The question here is what biaxial strain in the (0001) plane brings the density of MoTe2 (P6_3/mmc) to 7.86 g/cm³, to within 0.04 g/cm³. Calculations with rev-vdW-DF2 in Quantum ESPRESSO answer it. The runs are limited to the following settings: -3, -1.5, 0, +1.5 and +3 %.

First run at 0 %: 7.58 g/cm³. The value so far is too low. Since stretching a crystal usually lowers its density, the next run goes to -1.5 %, which gives 7.75 g/cm³. A straight line through the last two runs reaches the target at about -2.5 %. The nearest available setting is -3 %, which gives 7.93 g/cm³. Neither -3 % nor -1.5 % gets within the tolerance, although the target of 7.86 g/cm³ lies between their results and the two settings are neighbours. Closest result: 7.93 g/cm³, from -3 %. By linear interpolation the target corresponds to about -2.4 %.

The table below lists every run so far, oldest first.

```
strain (%)  density (g/cm³)
0                      7.58
-1.5                   7.75
-3                     7.93
```